Calculations with PET-OMat-S in UPET 0.3.1 are used to find at which pressure the lattice parameter c of Ge6TeSe5 (C2/m) comes to 11.1293 Å, within 0.0400 Å. Only the settings 0, 2, 4 and 8 GPa can be used.

A first calculation at 0 GPa yields 11.6393 Å.

The current result is too high. It is known that pressure usually shortens the lattice parameters. This points to 2 GPa, which gives 11.3773 Å.

From a straight line through the last two points, the target lies at about 3.9 GPa. The run at 4 GPa gives 11.2183 Å.

The step helped but was not enough. A run further on, at 8 GPa, gives 11.0260 Å.

The results for 4 GPa and 8 GPa lie on either side of 11.1293 Å. The two settings are neighbours, and both results miss the tolerance. 4 GPa is the closest, with 11.2183 Å. A straight line between the results reaches the target at roughly 5.9 GPa.